In this exercise, we search 9 crystals that contain oxygen for one with a longitudinal speed of sound of 7.8 km/s, to within 0.1 km/s. Each candidate is calculated separately with SevenNet-0 in SevenNet. The table below lists the volume per atom for each candidate, taken from earlier calculations.

| candidate | structure | volume per atom (Å³) |
|---|---|---|
| TiNbO4 | Imm2 | 18.6 |
| Lu2AlGaO6 | C2/m | 11.2 |
| HfTiSiGeO8 | Imm2 | 10.3 |
| Ba2ZrHfSO5 | Imma | 16.8 |
| ZnAl4CdO8 | F-43m | 10.3 |
| LiTi2InO6 | R3 | 11.2 |
| Al2O3 | R-3 | 9.2 |
| Sn2BiSbO7 | Imma | 13.8 |
| Sr2ScNbO6 | P4/mmm | 13.8 |

Earlier results for crystals that contain oxygen show that those with a larger volume per atom mostly have a lower longitudinal speed of sound. We use this to guide the choice.

1. First we calculate Sn2BiSbO7 and obtain 5.7 km/s.
2. Too low. Next is Al2O3, whose volume per atom is smaller, at 9.2 Å³. Its result is 9.7 km/s.
3. Too high. Next is Lu2AlGaO6, whose volume per atom is larger, at 11.2 Å³. Its result is 5.9 km/s.
4. Since we are below the target, we move to a smaller volume per atom and try HfTiSiGeO8, with a volume per atom of 10.3 Å³. This gives 7.8 km/s.

That meets the target of 7.8 km/s within the tolerance, so this is the crystal we wanted.